Using GPAW 26.7.0 and PBE, we sought the thickness of a film with (101) faces at which the minimum direct gap of Li2PdH4 (I4/mmm) comes to 2.2 eV, with a tolerance of 0.1 eV. Runs are available only at 3.7, 7.4, 11 and 14.7 Å.

Starting at 14.7 Å, we obtain 1.8 eV. With the first run at an extreme setting and its value too low, the search can only continue to one side. 11 Å gives 1.9 eV.

Continuing in the same direction to 7.4 Å gives 2.2 eV, since the last step was not enough. The result is within tolerance, which ends the search after three runs.